The task is to find, among 10 crystals that contain lead, a crystal with a band gap of 0.41 eV, within 0.09 eV. Each candidate is calculated in turn with PBEsol in Elk. The crystal structures were relaxed beforehand with PBE. The candidates and their mean atomic mass, which is known in advance, are as follows.

```
candidate         structure  mean atomic mass (u)
CaZr2PbO6            P4/mmm                    53
PbTiO3     cubic perovskite                    61
SrTi2PbO6             Fm-3m                    49
NbPbO3     cubic perovskite                    70
Pb4Se3S               Pm-3m                   137
PbBi              rock salt                   208
PbZrO3                 P4mm                    69
PbSe            zinc blende                   143
Ge3Pb                  P3m1                   106
HfPbO3     cubic perovskite                    87
```

We let earlier results for crystals that contain lead guide the choice. In those, the ones with a higher mean atomic mass mostly have a smaller band gap.

Our first calculation is for CaZr2PbO6, and it gives a band gap of 2.77 eV.

We need to come down, so we try a higher mean atomic mass: PbSe at 143 u, which gives 0.60 eV.

Since the result is above the target, we pick a crystal with a higher mean atomic mass, namely PbBi (208 u). It gives 0.00 eV.

This search ends without a hit. The guiding rule, together with the three runs made, suggests a mean atomic mass somewhere from 143 u to 208 u, yet every candidate left to try sits outside that range. The nearest value came from PbSe, at 0.60 eV.